A screen of crystals that contain gallium for a chosen effective electron mass

We search 11 crystals that contain gallium for one with an effective electron mass of 0.082 mₑ to within 0.020 mₑ, running r2SCAN calculations in VASP 6.6.1 one candidate at a time. The crystal structures were relaxed beforehand with PBEsol.

Here is the band gap of each candidate, as found in earlier calculations.

| candidate | band gap (eV) |
|---|---|
| Mg3GaInO6 (R3m) | 2.760 |
| Sc2GaBN4 (Pm) | 2.240 |
| LaYGa2O6 (P4/mmm) | 3.573 |
| ZnAlGaO4 (R3m) | 2.492 |
| Ga3SbAsP (Imm2) | 0.691 |
| AlGaIn4N6 (Cm) | 0.760 |
| YGa2BN4 (Pm) | 1.715 |
| Al5GaN6 (P3m1) | 4.000 |
| Al2GaSb3 (I-4m2) | 1.062 |
| LaAlGa2O6 (R3) | 3.752 |
| GaBSO2 (Ima2) | 2.106 |

Earlier results for crystals that contain gallium show that those with a larger band gap mostly have a larger effective electron mass. We use this to guide the choice. The search begins with Sc2GaBN4, which gives 0.826 mₑ. We need to come down, so we try a smaller band gap: Ga3SbAsP at 0.691 eV, which gives 0.069 mₑ. That lies close enough to 0.082 mₑ, so this is the crystal the search was meant to find.